Calculations with PBEsol, performed in Quantum ESPRESSO 7.5, were used to establish at which pressure the lattice parameter a of BAs (zinc blende) came to 4.7195 Å within a tolerance of 0.0050 Å. No settings other than 0, 2.5, 5 and 10 GPa could be used for the runs.

At 0 GPa, the initial calculation yielded 4.7686 Å. The current value was too high, and because pressure usually shortens the lattice parameters, the search turned to the side this implied. At 5 GPa the result was 4.7160 Å.

This met the target of 4.7195 Å within the tolerance, and no further runs were made. Interpolation between the runs indicated that exactly 4.7195 Å would be reached at about 4.67 GPa.